The task here is to find the pressure at which Si6GeSn (R3m) has a mean nearest-neighbour distance of 2.354 Å, allowing 0.001 Å either way. The calculations use LDA in CP2K. For this question, I am limited to 0, 1, 2 and 3 GPa.

A run at 1 GPa comes first, and it yields 2.370 Å. My result is too high at this point. Since pressure usually brings the atoms closer together, the next setting should be 3 GPa. It gives 2.353 Å.

This is within the tolerance, so the search ends here. If I interpolate between the runs, the value of exactly 2.354 Å lies at about 2.88 GPa.